The search concerns LiZnP (half-Heusler): which strain along [110] under uniaxial stress gives a band gap of 1.83 eV, within 0.01 eV? It is carried out with HSE06@PBE in GPAW. Prior to these calculations, all structures had been relaxed with PBEsol. Calculations are possible at 0, +0.75, +1.5 and +2.25 % and at no other setting.

First, 0 % is tried, giving 1.94 eV. The result from the first run, made at one end of the settings, is too high. The search is thus confined to one side, and +1.5 % follows. The value obtained is 1.87 eV.

A straight line through the last two runs reaches the target at about +2.36 %. The nearest available setting, +2.25 %, gives 1.83 eV. The target is reached within the tolerance, and the search is stopped.